Target: a band gap of 6.148 eV, tolerance 0.200 eV, among 9 crystals of the NiAs type. The calculations use HSE06@PBE in GPAW and treat one candidate at a time. All structures were relaxed with PBE before these calculations.

The following list shows the mean atomic mass, known for all candidates.

```
candidate  mean atomic mass (u)
AlN                        20.5
ZnS                        48.7
GaN                        41.9
KI                         83.0
CdS                        72.2
NaCl                       29.2
MgTe                       76.0
LiBr                       43.4
LiI                        66.9
```

For crystals of the NiAs type, earlier results link a higher mean atomic mass to a smaller band gap in most cases. The search uses this to pick candidates.

1. For GaN, the first candidate, the calculation gives 2.184 eV.
2. The result falls short of the target. We move to a lower mean atomic mass and pick AlN (20.5 u), which gives 6.084 eV.

The value falls within the tolerance, which makes this the crystal the search looks for.